In search of the right share of Hf replaced by Ti: the volume per atom of HfO2 (P4_2/nmc)

The aim here is to find the share of Hf replaced by Ti at which HfO2 (P4_2/nmc) attains a volume per atom of 10.9 Å³, to within 0.1 Å³. The answer comes from calculations with PBE+U, run in the unnamed code. Calculations are available only at the following settings: 0, 25, 50, 75 and 100 %.

At 100 %, the starting point, the calculation returns 10.3 Å³.

With the extreme setting of the first run giving too low a result, every remaining candidate lay on a single side of it. Of these, 75 % was tried next, and the calculation returned 10.6 Å³.

On a linear estimate from the last two runs, the target lies near 50 %. The nearest setting on offer is 50 %, with a result of 10.9 Å³.

With this result inside the tolerance, the search is complete after three runs.